# Screening crystals of three elements for a set volume per atom

Using PBE in VASP, we calculate the volume per atom of 10 crystals of three elements, one at a time, until we find one at 10.59 Å³ within 0.90 Å³. We already know the mean atomic mass of all candidates, as the following table shows.

```
candidate  structure  mean atomic mass (u)
Ca6AlAu         C2/m                  58.1
MgHg2Te3        Imm2                 134.7
Mn3Co5C2      P4/mbm                  48.4
Ge3SnS4         Cmmm                  58.1
Ga2InP3         P3m1                  57.9
HfGaHg         P-6m2                 149.6
La3Ni4Si4       Immm                  69.4
TiWO4         P2_1/c                  49.3
BeSiN2          P3m1                  16.3
BaAg2As2      I4/mmm                 100.6
```

For crystals of three elements, earlier results point to a simple trend: the mean atomic mass and the volume per atom tend to rise together, so a higher mean atomic mass mostly means a larger volume per atom. That trend guides our choice.

Starting with Ge3SnS4, we find a volume per atom of 21.28 Å³. Too high. The next candidate should have a lower mean atomic mass, so we pick BeSiN2, with 16.3 u, and get 8.56 Å³. The value lies below the target, so we turn to Mn3Co5C2, whose mean atomic mass of 48.4 u is higher. It comes out at 10.18 Å³. That makes this crystal the one we wanted, and the search is done.